### Finding the biaxial strain in the (0001) plane that gives MnFe2 (CdI2 type) a chosen minimum optical phonon frequency

Here the minimum optical phonon frequency of MnFe2 (CdI2 type) should come out at 170.5 cm⁻¹, within 0.5 cm⁻¹. The unknown is the biaxial strain in the (0001) plane. We search for it with LDA runs in VASP 6.6.1. Calculations can be run at -4.5, -3, -1.5 and 0 %, and at no other setting.

Run one, at 0 %, returns 155.9 cm⁻¹.
Starting at an extreme setting gave a value that was too low. Only one direction is now open. The next run uses −3 % and returns 170.6 cm⁻¹.
The target is met, so the search finishes.